## Volume per atom across crystals of space group P4/mmm: finding a suitable candidate

Target: a volume per atom of 9.7 Å³, within 0.2 Å³. Candidates: 16 crystals of space group P4/mmm. Method: SevenNet-0 in SevenNet 0.13.0, one crystal per run.

The table below gives the known mean atomic mass of each candidate.

```
candidate   mean atomic mass (u)
SnPb3Se4                   132.0
BaHf3O6                     76.9
Ba2NbBiO6                   67.3
Ca2TiSnO6                   34.3
ScAl2GaN4                   28.1
Ba2TiTaO6                   59.9
HfNbCr2Mo4                  94.9
SrNb2PbO6                   57.7
Ti2AlCuO6                   28.2
Ca2NbBiO6                   47.8
Ni6SiGe                     56.6
Sr2ZrRuO6                   46.4
Sc2SnPbO6                   51.2
TaNbAg2O6                   58.6
Sr2ZrHfO6                   54.1
ScAl2GaP4                   36.6
```

We rely on a trend seen earlier for crystals of space group P4/mmm: where the mean atomic mass is higher, the volume per atom is mostly larger as well. This helps decide which candidate comes next.

The calculation for HfNbCr2Mo4, our first candidate, returns 15.9 Å³. Too high. We move to a crystal with a lower mean atomic mass, namely SrNb2PbO6 (57.7 u), which gives 13.7 Å³. To bring the value down toward the target, we try a lower mean atomic mass. Ca2TiSnO6, at 34.3 u, gives 12.6 Å³. Since the value is too high, the next choice is ScAl2GaN4, whose mean atomic mass of 28.1 u is lower. It yields 9.6 Å³. That result is within the tolerance, so this crystal is the one sought.